Goal of this workflow: among 9 films with (100) faces that contain germanium, find one whose work function is within 0.010 eV of 4.444 eV. The candidates are calculated one at a time in the unnamed plane-wave code at the PBE level.

Each candidate's mean nearest-neighbour distance is known from previous calculations and is listed below.

| candidate | crystal structure | film | mean nearest-neighbour distance (Å) |
|---|---|---|---|
| Ti2NiIrGe2(100) | Pmn2_1 | 3.9 Å | 2.45 |
| WMoSi2Ge2(100) | Cmmm | 7.0 Å | 2.57 |
| Mo2SiGe(100) | P2_1 | 9.9 Å | 2.52 |
| TaWSi2GeC(100) | – | 8 Å, C at the surface | 2.25 |
| Mn3Fe3Si4Ge8(100) | – | 9 Å, Si at the surface | 2.38 |
| PdPtGe2(100) | Pmn2_1 | 5.5 Å | 2.49 |
| Mn3Fe3Ge8Sn4(100) | – | 9 Å, Sn at the surface | 2.53 |
| LuNi2Ge2(100) | I4/mmm | 4.0 Å | 2.39 |
| Ru4Si2GePb(100) | – | 10 Å, Pb at the surface | 2.46 |

Among films with (100) faces that contain germanium, a larger mean nearest-neighbour distance has mostly gone with a smaller work function in earlier results, and the search uses this to choose candidates.

To begin, we calculate Mo2SiGe(100) and obtain 4.259 eV. That is too low, so we move to a crystal with a smaller mean nearest-neighbour distance: Ti2NiIrGe2(100), at 2.45 Å. It gives 4.447 eV. The result lies within the tolerance, which makes this crystal the answer.